### Finding the pressure that gives ReWSe4 (P-6m2) the wanted density

I need the pressure at which ReWSe4 (P-6m2) has a density of 9.846 g/cm³, with a tolerance of 0.020 g/cm³. To find it I ran PBE+D3(BJ) calculations in VASP 6.6.1 at several settings. For this check, calculations are possible at 0, 0.5, 1 and 2 GPa only, and I cannot add intermediate settings.

My first setting was 0 GPa, which gives 9.672 g/cm³.

It is known that pressure raises the density. The value I have is too low, so I stepped to 1 GPa on the appropriate side and obtained 9.895 g/cm³.

Since the target falls between the values at 0 GPa and 1 GPa, I chose 0.5 GPa, which lies between them, and got 9.772 g/cm³.

I have to report that none of the settings fits. 0.5 GPa and 1 GPa are neighbours and bracket 9.846 g/cm³, but both are outside tolerance. Of the two, 1 GPa is closer at 9.895 g/cm³. A linear estimate between them gives about 0.80 GPa.